This section searches for the biaxial strain in the (0001) plane that gives ZrMoN2 (P-6m2) a mean nearest-neighbour distance of 2.2006 Å, within 0.0010 Å, using LDA in VASP. In this workflow the setting can take the values 0, +1, +2 and +3 % and nothing in between.

Our first setting is 0 %. The result is 2.1814 Å. So far the result is too low, and stretching a crystal usually moves its atoms apart. The search therefore moves to +1 %, on the side that corrects this, and obtains 2.1912 Å. The linear estimate from the last two runs is about +2.0 %, so the next run is at +2 %, the nearest available setting. It gives 2.2010 Å. With that, the target is reached within the tolerance and the workflow stops.